## Locating a crystal of a given minimum optical phonon frequency among crystals that contain indium

Using r2SCAN in the unnamed code, we calculate the minimum optical phonon frequency of 10 crystals that contain indium one by one until one reaches 104.5 cm⁻¹ within 2.0 cm⁻¹. The table below lists the volume per atom of every candidate from earlier calculations.

```
candidate   structure  volume per atom (Å³)
InHg          WC type                25.915
Al3Ga2InN6         Pm                11.513
Ga2In3P5         Imm2                23.427
LaInCu2       Heusler                20.116
InAlSb2           R3m                32.214
In4SeS5            C2                22.872
Al3Ga2InN6       P3m1                11.544
GaIn2Sb2P       I-4m2                29.774
Al5InAs6         C222                23.703
In2Rh          P4/mmm                21.111
```

Earlier results for crystals that contain indium show that those with a larger volume per atom mostly have a lower minimum optical phonon frequency. This guides the choice of candidates.

InAlSb2 comes first and gives 42.7 cm⁻¹. Too low. The next candidate, Al3Ga2InN6 (P3m1), has a smaller volume per atom (11.544 Å³) and yields 70.0 cm⁻¹. The result falls short of the target. We therefore pick Al3Ga2InN6 (Pm), whose volume per atom is smaller at 11.513 Å³, and obtain 104.9 cm⁻¹. The search therefore ends with this crystal after three runs.